# Progress report: searching crystals that contain gold for a given elastic constant C13

Among 11 crystals that contain gold, I am looking for one with an elastic constant C13 of 29.0 GPa, within 3.0 GPa. I calculate the elastic constant C13 one candidate at a time with PBEsol in VASP. For each candidate, the volume per atom from earlier calculations is listed below.

```
candidate          volume per atom (Å³)
InCu2Au (P4/mmm)                   15.1
AuIrSe2 (R-3m)                     21.9
Au8Pt (I4/mmm)                     16.7
AlCuAu2 (I-4m2)                    14.9
AgAu (P4/mmm)                      16.7
InNi2AuBi (P3m1)                   17.7
NiAu2Sn (P4/mmm)                   16.4
BaAuP (P6_3/mmc)                   24.8
Sr2Au2AsP (P-6m2)                  23.3
Hf2Au (I4/mmm)                     19.7
Y3Zn2Au (P4/mmm)                   21.9
```

For crystals that contain gold, the elastic constant C13 is mostly lower where the volume per atom is larger, according to earlier results. This guided my choice.

The first calculation, for AgAu, gives 130.7 GPa. The value is above the target. I therefore chose Sr2Au2AsP, with its larger volume per atom of 23.3 Å³, and got 30.2 GPa. This crystal is the one that matches the target of 29.0 GPa, so the search is complete.